The aim was to find, among 11 crystals of space group P6_3mc, a crystal whose mean nearest-neighbour distance is 2.58 Å to within 0.03 Å. Each candidate was calculated separately using PET-OMat-S in UPET. The mean atomic mass of each candidate is already known and is listed below.

| candidate | mean atomic mass (u) |
|---|---|
| Sc2BN3 | 23.79 |
| LiBeSb | 45.90 |
| In5C3N | 69.35 |
| Ga5C3N | 44.30 |
| VBC2 | 21.44 |
| GaIn2As3 | 87.35 |
| TiNbC2 | 41.20 |
| AlGaInP3 | 50.74 |
| Al5C3N | 20.55 |
| ZrTiC2 | 40.78 |
| Zn2CdSe3 | 80.01 |

For crystals of space group P6_3mc, previous results indicate that the mean atomic mass and the mean nearest-neighbour distance tend to rise together: where the mean atomic mass is higher, the mean nearest-neighbour distance is mostly larger as well. This informs the order of candidates. Starting with Ga5C3N, the result is 1.99 Å. The value is too low. Moving to a higher mean atomic mass, the next candidate was GaIn2As3, with 87.35 u, and it gave 2.59 Å. That matches the target of 2.58 Å, so this crystal is the one looked for.